### On the strain along [0001] under uniaxial stress required for a given band gap of GaInO3 (P6_3/mmc)

At what strain along [0001] under uniaxial stress does the band gap of GaInO3 (P6_3/mmc) reach 2.097 eV, to within 0.005 eV? This question is addressed here by calculations with r2SCAN+rVV10 in VASP 6.6.1. These calculations start from structures that had already been relaxed with PBEsol. The set of settings at which calculations were possible is limited to -1.5, 0, +1.5 and +3 %.

The search begins at 0 %, where the value obtained is 2.128 eV. The result exceeds the target, but one run alone does not show which way to move. A second run at +3 % gives 2.050 eV. A straight line through the last two results reaches the target at about +1.2 %. The nearest available setting is +1.5 %, which gives 2.094 eV. The target is thus reached within the tolerance, and the search ends here.